Our question is at what share of Na replaced by Li the lattice parameter a of NaH (rock salt) reaches 4.783 Å, allowing a tolerance of 0.040 Å. To answer it, we run calculations with r2SCAN in GPAW. Only 0, 25, 50, 75 and 100 % are available as settings for the runs, and any answer must be chosen from among them.

The first run is made at 75 % and gives a value of 4.279 Å.
The value is below the target. Since one run does not show the direction, we try 25 % next and get 4.644 Å.
From a linear estimate based on the latest two runs, the target should be reached at about 6 %. We choose 0 % as the nearest setting and obtain 4.788 Å.
This is close enough to 4.783 Å to count as a match, so no further runs are needed. In total we made three runs.